### Search over biaxial strain in the (100) plane for a target mean nearest-neighbour distance of W2Se3S (Cm)

Calculations with PBE+D3(BJ) in VASP 6.6.1 were used to find at which biaxial strain in the (100) plane the mean nearest-neighbour distance of W2Se3S (Cm) came to 2.4537 Å, within 0.0020 Å. The calculations could be set up only at the following settings: -3, -1.5, 0, +1.5 and +3 %.

The first calculation was done at 0 % and gave 2.4702 Å.

At this point the result was too high. It is known that stretching a crystal usually moves its atoms apart, so the search moved to -1.5 %. This gave 2.4618 Å.

From the last two runs, a linear estimate placed the target near -2.9 %. The closest setting that could be used was -3 %, where the value was 2.4541 Å.

The result matched the target of 2.4537 Å within the tolerance, and no further runs were made.